**The Young's modulus of crystals of space group R-3m and the search for a target value**

This section asks which of 12 crystals of space group R-3m reaches a Young's modulus of 84.05 GPa, to within 7.00 GPa. Candidates are calculated one by one with PET-OMat-S in UPET.

The candidates are listed below together with their volume per atom. Each value is taken from earlier calculations.

```
candidate   volume per atom (Å³)
CuRhO2                      12.0
NiPdGe4                     17.2
LaMg2Pd9                    18.0
Co3Pd                       12.2
Co3RuSi8                    13.4
Cu4GeTe5                    21.6
Ti2NbAlRu4                  14.8
CoNi2Cu                     11.0
Pb5Se4S                     29.4
Hf2Ti4C5                    12.7
HfCo3                       12.8
NaHgBr2                     30.0
```

The choice of candidates rests on earlier results for crystals of space group R-3m. In these, the Young's modulus is mostly lower where the volume per atom is larger.

Beginning with Co3Pd, the calculated Young's modulus is 228.07 GPa. The result is above the target. The next candidate, Cu4GeTe5, has a larger volume per atom of 21.6 Å³ and gives 63.66 GPa. Being below the target, this calls for a candidate with a smaller volume per atom. LaMg2Pd9, at 18.0 Å³, gives 80.20 GPa. LaMg2Pd9 gives 80.20 GPa, which meets the target. In total, three runs were needed.